Task: find which of 8 crystals of four elements has a maximum zone-centre phonon frequency without LO shift of 862.8 cm⁻¹, within 20.0 cm⁻¹. The maximum zone-centre phonon frequency without LO shift is calculated for one candidate at a time, with PET-OMat-S+D3(BJ) in UPET 0.3.1.

The search starts from the known mean atomic mass of each crystal, listed here.

| candidate | structure | mean atomic mass (u) |
|---|---|---|
| GaInCu2O4 | R-3m | 47 |
| TiSnSe2S2 | P3m1 | 65 |
| SrScGeH | P-6m2 | 52 |
| TaNbAs2O10 | Pm | 42 |
| Sc4Al2GaN7 | R3m | 29 |
| ScInTeSe2 | R3m | 89 |
| HfSnSe2S2 | P2/m | 87 |
| Bi2TeSeS | R3m | 131 |

The choice follows a trend seen in earlier results. For crystals of four elements, those with a higher mean atomic mass mostly have a lower maximum zone-centre phonon frequency without LO shift. Start: TiSnSe2S2, with a maximum zone-centre phonon frequency without LO shift of 337.9 cm⁻¹. Too low, so we look for a lower mean atomic mass. TaNbAs2O10 has 42 u. It gives 860.4 cm⁻¹. The target was 862.8 cm⁻¹. This crystal meets it, so the search stops.